For WMoTe2Se2 (P3m1), the biaxial strain in the (0001) plane is to be found at which the minimum direct gap equals 1.056 eV within 0.010 eV. To this end, a series of calculations is performed in VASP 6.6.1 with PBE+D3(BJ). Runs were possible at 0, +0.75, +1.5 and +2.25 % only, and the discussion below is confined to these settings.

A first run is made at 0 %, yielding 1.193 eV. With the initial run placed at the end of the range and its result lying above the target, every remaining candidate setting lies on a single side. Of these, +0.75 % is taken next, and it gives 1.121 eV.

The straight line defined by the last two results crosses the target at roughly +1.43 %. The run at +1.5 %, the nearest setting, gives 1.054 eV. As this value is within the tolerance of the target, the search is concluded, having required three runs in total.

In summary, the complete sequence of runs is set out in the following table.

| strain (%) | minimum direct gap (eV) |
|---|---|
| 0 | 1.193 |
| 0.75 | 1.121 |
| 1.5 | 1.054 |